# Which of the crystals of space group I-42m reaches a given volume per atom

The runs below search 14 crystals of space group I-42m for one whose volume per atom is 28.1 Å³, allowing 0.8 Å³ either way. Each run covers one candidate and uses HSE06 in the unnamed plane-wave code. Below, the candidates are listed with their mean atomic mass, which did not need to be calculated for the search.

```
candidate   mean atomic mass (u)
Al4CN2O                    20.49
Li2CdSiTe4                 83.10
Ga4GeSb2Se                 84.25
Ba6AlGaO10                 60.04
Al4GeSb2Se                 62.88
CdAu2SnTe4                141.93
CdAu2SiTe4                130.60
Zn2AlAuTe4                108.14
Mn2GaAgTe4                 99.73
Mg2GaAgSe4                 67.76
Ga4CN2O                    41.86
CdCu2SnS4                  60.81
CdAu2GeTe4                136.17
SrCu2SiS4                  46.38
```

The choice of candidates is guided by earlier results for crystals of space group I-42m. In these, a higher mean atomic mass has mostly come with a larger volume per atom.

The search starts with CdCu2SnS4, whose volume per atom turns out to be 21.5 Å³.

That is below the target. The next candidate therefore has a higher mean atomic mass: Mn2GaAgTe4, at 99.73 u, which gives 31.8 Å³.

By a linear estimate from the last two results, the target corresponds to a mean atomic mass near 85.75 u. The closest remaining candidate is Ga4GeSb2Se (84.25 u), which yields 26.5 Å³.

The closest result in this search was 26.5 Å³, for Ga4GeSb2Se. According to the results and the rule used to choose candidates, the wanted crystal would need a mean atomic mass between 84.25 u and 99.73 u. Among the candidates not yet tried, none lies in that range, so the search closes without a match.